Selecting among crystals of two elements by density

The task is to find which of 11 crystals of two elements has a density of 7.36 g/cm³, within 0.40 g/cm³. The density is calculated for one candidate at a time with WC in SIESTA.

Already known for every candidate is the mean atomic mass, listed here:

```
candidate	mean atomic mass (u)
SrGa4 (I4/mmm)	73
AlSb (Pa-3)	74
Si9Sn (I-4)	37
NbW3 (Cmmm)	161
LiSi2 (CdI2 type)	21
CuSn4 (Ccce)	108
Ta2O5 (C2/c)	63
RhRu5 (P-3m1)	101
Cu3Sn (Fm-3m)	77
YPd3 (Cu3Au type)	102
AlGa (Cm)	48
```

The choice of candidate follows a trend from earlier results for crystals of two elements: where the mean atomic mass is higher, the density is mostly higher as well. The search starts with AlGa, which gives 4.72 g/cm³. With the value too low, SrGa4 follows, with a higher mean atomic mass of 73 u. It yields 5.84 g/cm³. The linear estimate from the last two results is a mean atomic mass of about 107 u. The closest remaining candidate is CuSn4, with 108 u. It gives 7.50 g/cm³. This crystal meets the target of 7.36 g/cm³, found after three runs.